Selecting among crystals of space group Cmmm by density

Among 11 crystals of space group Cmmm, one is sought whose density is 6.30 g/cm³, within 0.30 g/cm³. Each candidate is calculated in turn, using PBEsol in VASP. The candidates and their known values of mean atomic mass are shown below.

```
candidate	mean atomic mass (u)
Hg2SnPbS4	106.92
Ni2PtMo3	100.05
Ti3NiSi8	35.58
Al8CoRh2IrRu4	67.32
Ba2SrZr3O9	52.00
Mn3Ni2Pt	79.55
W2MoO9	50.64
HfSi2SnO8	40.11
Fe5Co	56.36
Co2WMo	99.41
TaCo2Mo	98.69
```

Earlier work on crystals of space group Cmmm gives a rule. A higher mean atomic mass mostly means a higher density. The search follows this rule.

1. The search starts with Ti3NiSi8. It gives 3.87 g/cm³.
2. The value is too low. So the search moves to a higher mean atomic mass. The next candidate is Fe5Co (56.36 u), which gives 8.54 g/cm³.
3. On a straight line through the last two points, the target lies at a mean atomic mass of about 46.39 u. W2MoO9, with 50.64 u, is nearest among those left. Its result is 5.60 g/cm³.
4. A linear estimate from the last two results places the target near a mean atomic mass of 52.00 u. The closest remaining candidate is Ba2SrZr3O9 (52.00 u). It gives 5.95 g/cm³.

No crystal met the target. The search rule and the computed values together suggest a mean atomic mass of 52.00 u to 56.36 u. Every untried candidate lies outside this range. In total, four runs were made. The closest result was 5.95 g/cm³, obtained for Ba2SrZr3O9.